To identify which of 13 crystals of four elements had a shear modulus of 30.93 GPa within 1.00 GPa, the candidates were calculated individually with PBE+D3(BJ) in VASP 6.6.1.

For each candidate, the volume per atom obtained in earlier calculations is listed in the table that follows.

```
candidate	structure	volume per atom (Å³)
PtSnSe2S2	P2/m	21.6
In2BrClO2	Pmm2	20.8
Ga3InSeS3	P3m1	23.4
Al4Te2SeS	Pm	26.7
HfTaSe3S	P3m1	21.8
WMoTe2S2	Cm	20.5
InBPN	R3m	13.8
GaInTeSe	P-6m2	29.7
GaIn3TeSe3	P3m1	29.5
BiSbS2I2	Pmn2_1	29.3
Zr3HfSe6S2	Pm	23.7
W2Mo2TeS7	P3m1	18.1
MgCdI2Br2	Pmm2	35.8
```

Among crystals of four elements, a larger volume per atom had been found mostly to go with a lower shear modulus in earlier results. The search made use of this trend. The first candidate was Al4Te2SeS, whose shear modulus came out as 15.84 GPa. To raise the result, a candidate with a smaller volume per atom was selected, namely HfTaSe3S (21.8 Å³). It gave 30.39 GPa. The crystal was therefore the one sought, and the search concluded.